Screening of crystals of three elements for a specified transverse speed of sound

To find which of 12 crystals of three elements reaches a transverse speed of sound of 2.98 km/s to within 0.08 km/s, candidates were calculated in turn using PET-OMAD-S as implemented in UPET.

The candidates and their mean nearest-neighbour distance, as known from earlier calculations, are set out below.

| candidate | mean nearest-neighbour distance (Å) |
|---|---|
| GeSnSe4 (I-4) | 2.4041 |
| Si2Ge3C (Cm) | 2.1188 |
| Nb2SiAs (P6_3/mmc) | 2.5360 |
| Mg4GaSb (R-3m) | 2.7419 |
| TiSiO4 (F-43m) | 1.6549 |
| InAlSb2 (R3m) | 2.7045 |
| WMoN2 (Pmm2) | 2.1645 |
| NaCdP (P6_3mc) | 2.6376 |
| Ta2AlCu (Pmmm) | 2.7207 |
| KScO2 (R-3m) | 2.2769 |
| CuAu5Sn6 (R-3) | 2.7332 |
| Ti5Ru4W (P4/mmm) | 2.6418 |

Among crystals of three elements, a larger mean nearest-neighbour distance has in earlier results mostly gone with a lower transverse speed of sound, which served as a guide in choosing the next candidate. The initial candidate, TiSiO4, has a calculated transverse speed of sound of 3.58 km/s. The result lies above the target, and the search moves to a larger mean nearest-neighbour distance. For Si2Ge3C (2.1188 Å) the calculation yields 3.26 km/s. According to a linear estimate, the target corresponds to a mean nearest-neighbour distance of about 2.5247 Å. The candidate closest to this among those left is Nb2SiAs (2.5360 Å), with a result of 3.22 km/s. Too high a value calls for a larger mean nearest-neighbour distance, so Ti5Ru4W, with 2.6418 Å, follows and gives 3.02 km/s. This crystal is therefore the one that was sought, and the search ended there.